At which biaxial strain in the (001) plane would the volume per atom of GaIn2Cu3Se6 (P-4m2) come to 23.160 Å³, within 0.020 Å³? We answered this with revPBE+D3(BJ) runs in CP2K. Runs were possible only at -1, -0.5, 0, +0.5 and +1 %.

Starting at +1 %, we obtained 23.477 Å³. The result so far was too high. It is known that stretching a crystal usually gives it more volume, so 0 % was chosen next and gave 23.337 Å³.

A linear estimate from the last two runs put the target near -1.26 %, so we ran at -1 %, the closest setting available. It gave 23.164 Å³. It was within the tolerance, so the search stopped there.